Goal: among 8 crystals that contain sodium, one with a formation energy of −1.2522 eV/atom, within 0.0400 eV/atom. I run PBE in VASP 6.6.1 on the candidates one after the other.

Here is the mean nearest-neighbour distance of each candidate, as known from earlier work:

\begin{tabular}{lrr}
\hline
candidate & structure & mean nearest-neighbour distance (Å) \\
\hline
NaLiFe2O4 & P2/m & 2.04 \\
NaAu3Se2 & P-3m1 & 2.68 \\
Na2BiSbTeS3 & Cm & 2.83 \\
Na2Ta2P3Cl3 & Amm2 & 2.60 \\
Na2In2SeO3 & Imm2 & 2.26 \\
NaCuI2 & P4/mmm & 3.05 \\
NaNbO3 & Amm2 & 2.02 \\
NaLiS2 & P-6m2 & 2.47 \\
\hline
\end{tabular}

From what I have seen before for crystals that contain sodium, the mean nearest-neighbour distance and the formation energy tend to rise together. I pick candidates on that basis. First run: NaLiS2, with a formation energy of −0.8515 eV/atom. The result is above the target, so I picked Na2In2SeO3, with a smaller mean nearest-neighbour distance of 2.26 Å. Result: −1.2648 eV/atom. Close enough to −1.2522 eV/atom. This is the one.